### Which biaxial strain in the (0001) plane gives MoSeS (R3m) the wanted electronic permittivity

The question is at which biaxial strain in the (0001) plane the electronic permittivity of MoSeS (R3m) reaches 14.6, within 0.1. I answered it with PBE+D3(BJ) calculations in VASP. The setup allows runs at -2, -1, 0, +1 and +2 % and at no other settings.

I started at 0 %, which gives 14.0. The value lies below the target. To learn which way to go, a second run was made at -1 %, giving 13.9.

Wrong direction. The next run is at +2 %, on the opposite side, and gives 14.5. That is close enough to 14.6, so no further runs are needed.